Finding the strain along [1-100] under uniaxial stress that gives SiC (P3m1) a chosen transverse strain

At what strain along [1-100] under uniaxial stress does the transverse strain of SiC (P3m1) reach −0.27 %, to within 0.03 %? We answer this with calculations using PET-OMAD-S in UPET 0.3.1. The choice is restricted to -2, -1, +1 and +2 %, since these are the only settings at which a run can be made.

The first run, at −2 %, gives 0.34 %. So far the value is too high. Physics gives a clear hint here: a crystal that is stretched in one direction usually shrinks across it. Following that hint, we move to +1 % and obtain −0.15 %. The last two points, joined by a straight line, reach the target at about +1.7 %. At +2 %, the nearest setting, the result is −0.29 %. This is within the tolerance, and the search ends here after three runs.